## Finding the strain along [001] under uniaxial stress that gives In4CuAg (I422) a chosen mean nearest-neighbour distance

The aim is to find the strain along [001] under uniaxial stress that gives In4CuAg (I422) a mean nearest-neighbour distance of 2.840 Å, to within 0.001 Å. Runs with r2SCAN in the unnamed plane-wave code settle the question. Runs are available only at the following settings: 0, +1, +2 and +3 %.

The first run, at 0 %, gives 2.833 Å. Going to +2 % is the natural next step, because the value is too low and stretching a crystal usually moves its atoms apart. The run at +2 % gives 2.847 Å. From a straight line through the two latest results, the target should be reached at roughly +1.0 %. At +1 %, the nearest setting available, the result is 2.840 Å. That is within the tolerance, so the search ends here.